For CaBr2 (Pnnm), the aim was to find the biaxial strain in the (100) plane at which the in-plane stress reaches −0.75 GPa, to within 0.07 GPa. The calculations were made with vdW-DF-cx in SIESTA. Runs are possible only at the following settings: -2.4, -1.2, +1.2 and +2.4 %.

The first run, at −1.2 %, gave −0.38 GPa. It is known that more stretching needs more tensile stress. As the value was too high, the next run used −2.4 %, and the result was −0.79 GPa.

With −0.79 GPa at −2.4 %, the target of −0.75 GPa is met, after two runs. An interpolation between the runs puts the setting for exactly −0.75 GPa at about −2.28 %.